Calculations with VASP 6.6.1 at the PBE level are employed to determine the strain along [111] under uniaxial stress at which the volume per atom of Mn2CdHg (Heusler) equals 17.561 Å³ within 0.030 Å³. Because runs can be performed only at -2.4, -1.2, 0, +1.2 and +2.4 %, the discussion that follows is confined to these settings.

The first run, at +2.4 %, gives 18.137 Å³. The result so far was too high, and since stretching a crystal usually gives it more volume, the next run used 0 %, which gave 17.858 Å³. A straight line through the last two runs reaches the target at about -2.6 %, and the nearest available setting, -2.4 %, gives 17.571 Å³. This lies within the tolerance, and the search ended there.

For reference, the table below lists every run discussed so far, arranged in the sequence in which it was performed.

| strain (%) | volume per atom (Å³) |
|---|---|
| 2.4 | 18.137 |
| 0 | 17.858 |
| -2.4 | 17.571 |